# Searching films that contain hafnium for a target density of states near the Fermi level

A density of states near the Fermi level of 1.1 states/eV per atom is wanted, within 0.1 states/eV per atom. The candidates are 11 films that contain hafnium. Each is calculated in turn, with PBE in Quantum ESPRESSO.

Earlier work provides mean nearest-neighbour distance for each candidate, as listed in the following table.

| candidate | crystal structure | film | mean nearest-neighbour distance (Å) |
|---|---|---|---|
| ZrHfNbN3(100) | P2_1/m | 11.2 Å | 2.1468 |
| ZrHfSi4(100) | Pmma | 7.3 Å | 2.5254 |
| HfVPb(001) | – | 7 Å, Pb at the surface | 2.8299 |
| HfCo2WSi2(010) | Pmc2_1 | 7.1 Å | 2.4000 |
| HfMo(010) | Cmmm | 7.4 Å | 2.7577 |
| Hf3NbN4(100) | C2/m | 10.4 Å | 2.1537 |
| Hf2Ti2CN(010) | Cmmm | 7.6 Å | 2.1542 |
| ZrHf4N5(010) | Immm | 9.1 Å | 2.2012 |
| HfRh3(111) | Cu3Au type | 6.8 Å | 2.7304 |
| HfWN2(11-20) | P-6m2 | 7.3 Å | 2.0850 |
| HfTiC2(010) | Pmmn | 9.1 Å | 2.1895 |

Earlier results for films that contain hafnium show that those with a larger mean nearest-neighbour distance mostly have a higher density of states near the Fermi level. This is used to guide the choice.

A first calculation is made for HfTiC2(010). It gives 0.2 states/eV per atom. Too low a value is found. Next comes HfRh3(111), whose mean nearest-neighbour distance is larger, at 2.7304 Å. The result is 1.2 states/eV per atom. The crystal sought has therefore been found.